Calculations with PET-OMAD-S in UPET were used to locate the share of S replaced by Se at which the lattice parameter a of Mo2TeS3 (single layer) came to 3.32 Å, within 0.01 Å. Only the settings 0, 16.7, 66.7, 83.3 and 100 % were available for the calculations.

The first run, at 16.7 %, gave 3.23 Å.
The first value was too low. To find the direction of change, a run at 83.3 % was added, yielding 3.30 Å.
Continuing in the same direction beyond the last setting, a run at 100 % gave 3.32 Å.
With this value within the tolerance, the search ended.